The mean nearest-neighbour distance of Si3Sn (P-4m2) depends on the biaxial strain in the (110) plane. We look for the setting that gives 2.4664 Å, within 0.0010 Å. Each run uses GFN1-xTB in tblite 0.8.0. Only a fixed set of settings is available: -1, 0, +1 and +2 %.

We start at 0 %. The result is 2.4524 Å. Physics points the way here: stretching a crystal usually moves its atoms apart. With the value too low, we pick +2 %. The result is 2.4668 Å.

We are within the tolerance now, and the search stops after two runs. We interpolate between the runs. Exactly 2.4664 Å comes at about +1.94 %.